The task is to find the biaxial strain in the (001) plane at which the volume per atom of GeO2 (rutile) reaches 9.527 Å³, within 0.010 Å³. Rigid-ion Morse calculations in LAMMPS provide the answer. The setup permits calculations at 0, +0.5, +1 and +1.5 % and at no other settings.

A first calculation at 0 % returns 9.404 Å³. The current result is too low, and stretching a crystal usually gives it more volume. The search therefore tries +1 % next and obtains 9.534 Å³. The result lies within the tolerance, which ends the search after two runs. Interpolation places exactly 9.527 Å³ at about +0.946 %.